### Locating a target ionisation energy among films with (001) faces

Among 11 films with (001) faces, one with an ionisation energy of 6.93 eV, within 0.10 eV, is sought. The ionisation energy is calculated for one candidate after another with LAK in VASP. All calculations were performed on structures relaxed with r2SCAN. For each candidate, the band gap from earlier calculations is shown in the table.

```
candidate     crystal structure                     film  band gap (eV)
SrSnTe2(001)                  –  13 Å, Sn at the surface           0.90
SrCaTe2(001)                  –  13 Å, Ca at the surface           2.39
SrTe(001)                     –  13 Å, Sr at the surface           2.38
CaMoO4(001)              I4_1/a                   11.3 Å           3.80
PtSnSe(001)               P2_13                    9.5 Å           0.69
MgGeO3(001)                Pnma                    5.0 Å           2.90
YN(001)               rock salt                   14.6 Å           0.76
SnSe(001)             rock salt                    6.0 Å           1.39
KSbS2(001)                 C2/c                   11.7 Å           1.73
Al4GeO8(001)               C2/m                   15.2 Å           2.94
SnO2(001)                  Pbcn                   13.1 Å           1.18
```

For films with (001) faces, a larger band gap has mostly been found together with a higher ionisation energy. The next candidate is chosen on this basis. An ionisation energy of 7.75 eV is obtained for the first candidate, CaMoO4(001). This is too high, so a crystal with a smaller band gap is taken next: Al4GeO8(001), with 2.94 eV. It gives 6.90 eV. The crystal sought is thus found after two runs.